**Finding the biaxial strain in the (001) plane at which Sr2ZrHfO6 (P4/mbm) reaches a target strain normal to the plane**

This search varies the biaxial strain in the (001) plane for Sr2ZrHfO6 (P4/mbm) until its strain normal to the plane comes within 0.100 % of 0.630 %. Each run uses PBE in VASP. Runs are possible only at -2.4, -1.2, +1.2 and +2.4 %.

The first run, at +1.2 %, gives −0.594 %. The current result is too low. It is known that a crystal that is stretched in a plane usually gets thinner across it. This points to −2.4 %, which gives 1.352 %. A straight line through the last two results puts the target at roughly −1.1 %. At −1.2 %, the nearest setting available, the value is 0.647 %. At −1.2 %, with 0.647 %, the target of 0.630 % is met. The search takes three runs.